Crystals of four elements screened by Young's modulus

Among 13 crystals of four elements, one with a Young's modulus of 184 GPa, within 7 GPa, was sought. Each candidate was calculated in turn with PET-OMat-S in UPET 0.3.1. The table below lists the mean nearest-neighbour distance of the candidates, taken from earlier calculations.

| candidate | mean nearest-neighbour distance (Å) |
|---|---|
| Ba2VBiO6 (I4/m) | 2.1491 |
| HfNiPt2Si4 (Pm) | 2.4401 |
| Sc3BePS4 (P-43m) | 2.3037 |
| YMn2GeC (Cmcm) | 2.1045 |
| MgHgTeSe (Pmm2) | 2.7014 |
| HfTiNbN3 (P-3m1) | 2.1891 |
| ScInPN (P3m1) | 2.2810 |
| AlIn2As2P (Cm) | 2.4852 |
| Zn5Cd2Te6S (R3m) | 2.6474 |
| BaTiH2Se2 (Pmm2) | 2.2645 |
| Ti2NiRuSi2 (P2_1/m) | 2.4370 |
| ZnFe2HgSb4 (P-3m1) | 2.6347 |
| MgZnCd2S4 (Cm) | 2.4402 |

The choice of the next candidate was guided by earlier results for crystals of four elements: in these, a larger mean nearest-neighbour distance was mostly found together with a lower Young's modulus.

First, AlIn2As2P was calculated, giving 79 GPa. To raise the value, a smaller mean nearest-neighbour distance was needed. BaTiH2Se2, with a mean nearest-neighbour distance of 2.2645 Å, came next and gave 98 GPa. The result was below the target, and the next candidate was chosen with a smaller mean nearest-neighbour distance. This was YMn2GeC (2.1045 Å), which gave 179 GPa. This crystal met the target of 184 GPa and was therefore the one sought.